Screening films that contain indium by work function

Which of 12 films that contain indium has a work function of 4.15 eV, within 0.04 eV? The work function is calculated with PBE in VASP, one candidate at a time. For each candidate, the mean nearest-neighbour distance from earlier calculations is as follows:

```
candidate        crystal structure                    film  mean nearest-neighbour distance (Å)
LiInCdNi(110)                F-43m                   9.0 Å                               2.7065
InAg(11-20)                   P3m1                   6.5 Å                               2.8770
GaInN2(10-10)                 R-3m                   4.6 Å                               1.9932
In3P2N(10-10)                    –  10 Å, N at the surface                               2.5930
In3NiAg(11-20)                P3m1                   4.6 Å                               2.7163
InAuPdPt(110)                 Pmm2                   9.5 Å                               2.7964
In4NiAg(100)                  I422                  10.2 Å                               2.7106
In4Sb2PN(11-20)                  –   8 Å, N at the surface                               2.4276
AlInPt(110)           half-Heusler                  11.0 Å                               2.6308
InTl(10-10)                   R-3m                   4.0 Å                               3.1295
InAuSn(110)                   I4mm                   9.3 Å                               2.8588
LaIn2Bi(111)                     –  9 Å, In at the surface                               3.3090
```

Among films that contain indium, earlier results link a larger mean nearest-neighbour distance to a smaller work function in most cases. The search uses this.

The first candidate is InTl(10-10), with a work function of 3.75 eV.

Below the target. Next is InAuPdPt(110), whose mean nearest-neighbour distance is smaller at 2.7964 Å, giving 4.82 eV.

Drawing a straight line through the two latest points gives a mean nearest-neighbour distance near 3.0050 Å, so InAg(11-20) (2.8770 Å) is next. It gives 4.09 eV.

Linear estimate: a mean nearest-neighbour distance of about 2.8704 Å. Nearest remaining candidate: InAuSn(110), at 2.8588 Å, giving 4.13 eV.

That matches the target of 4.15 eV, so this is the crystal sought. The search ends after four runs.